I search for the share of S replaced by P that brings the mean nearest-neighbour distance of LaS (rock salt) to 2.9014 Å ± 0.0040 Å, calculating with PBEsol in VASP. The settings I can compute are limited to 0, 25, 50, 75 and 100 %.

Starting at 75 %, I get 2.9665 Å. This is too high. A single run does not tell me the direction, so I add a run at 50 % and get 2.9414 Å. From a straight line through the last two points, the target lies at roughly 10 %. I use 0 % and get 2.9015 Å. It matches the target of 2.9014 Å within the tolerance. Search complete.